### Search among crystals that contain copper for a given Debye temperature

We seek, among 11 crystals that contain copper, one whose Debye temperature is 386.4 K within 9.0 K, calculating the Debye temperature of one candidate at a time with SevenNet-l3i5 in SevenNet.

Already available for all candidates is the mean atomic mass:

| candidate | structure | mean atomic mass (u) |
|---|---|---|
| Cu2HgSnTe4 | Aem2 | 120 |
| Cu2Pt2Te3S | I4/mmm | 117 |
| InCu2N | R-3m | 64 |
| GaCuAgPt | Pmmm | 109 |
| GaInCu2O4 | P-3m1 | 47 |
| CuBr | wurtzite | 72 |
| Cu3Ru2 | R-3m | 79 |
| NaCuO2 | C2/m | 30 |
| Cu2HgSiTeSeS2 | Cm | 78 |
| Al5CuRu | P-6m2 | 43 |
| Al6CuW | P4/mmm | 51 |

In earlier results for crystals that contain copper, the Debye temperature is mostly lower where the mean atomic mass is higher. This is used to select among the candidates.

First, InCu2N. Result: 190.8 K.

Too low, so a crystal with a lower mean atomic mass is next: NaCuO2, with mean atomic mass 30 u. It gives 380.2 K.

The target is 386.4 K, and this crystal meets it. Total: two runs.